# Searching crystals of two elements for a given minimum direct gap

The question is which of 12 crystals of two elements has a minimum direct gap of 5.5 eV, within 0.2 eV. I calculated the minimum direct gap with HSE06 in the unnamed plane-wave code, one candidate at a time. The atomic positions and cells were relaxed with PBE first, and the calculations here were run on those structures.

For each candidate, the mean atomic mass is already available:

```json
[
  {"candidate": "BN", "structure": "wurtzite", "mean atomic mass (u)": 12.4},
  {"candidate": "FeS2", "structure": "Pa-3", "mean atomic mass (u)": 40.0},
  {"candidate": "HfO2", "structure": "P4_2/mnm", "mean atomic mass (u)": 70.2},
  {"candidate": "AlSb", "structure": "wurtzite", "mean atomic mass (u)": 74.4},
  {"candidate": "AlN", "structure": "wurtzite", "mean atomic mass (u)": 20.5},
  {"candidate": "Ge3N4", "structure": "Fd-3m", "mean atomic mass (u)": 39.1},
  {"candidate": "ZnS", "structure": "R3m", "mean atomic mass (u)": 48.7},
  {"candidate": "Al2O3", "structure": "Pbcn", "mean atomic mass (u)": 20.4},
  {"candidate": "GaN", "structure": "wurtzite", "mean atomic mass (u)": 41.9},
  {"candidate": "InN", "structure": "wurtzite", "mean atomic mass (u)": 64.4},
  {"candidate": "TiO2", "structure": "C2/m", "mean atomic mass (u)": 26.6},
  {"candidate": "YbSe", "structure": "rock salt", "mean atomic mass (u)": 126.0}
]
```

The earlier results for crystals of two elements point to a trend: a higher mean atomic mass mostly goes along with a smaller minimum direct gap. That's what guides the choice here.

Starting with ZnS, the calculated minimum direct gap is 3.3 eV. Too low means going to a lower mean atomic mass. For Al2O3 (mean atomic mass 20.4 u) the result is 7.1 eV. Going by a straight line through the last two results, the target sits at roughly 32.3 u in mean atomic mass. Next is TiO2 (26.6 u), the closest match left, at 4.5 eV. Since the result is below the target, I picked a crystal with a lower mean atomic mass, AlN with 20.5 u, and got 5.4 eV. It's within the tolerance, so this is the one. Total: four runs.